# Setting the band gap of ZrSeS (P3m1) by varying the biaxial strain in the (0001) plane

The task is to find the biaxial strain in the (0001) plane at which ZrSeS (P3m1) has a band gap of 1.022 eV, to within 0.007 eV. Each run uses r2SCAN+D3(BJ) in VASP. Runs can only be done at 0, +1, +2 and +3 %. Nothing in between is available.

At 0 %, the first calculation yields 0.919 eV. Run 1 was at an end of the available range. The value was too low. The search continues on the one remaining side. Setting +1 % gives 0.985 eV. The linear estimate from the last two runs puts the target near +1.6 %. We run at +2 %, the closest setting, and obtain 1.021 eV. This lies within the tolerance, and the search ends.

All runs from this section appear below in the order of calculation.

| strain (%) | band gap (eV) |
|---|---|
| 0 | 0.919 |
| 1 | 0.985 |
| 2 | 1.021 |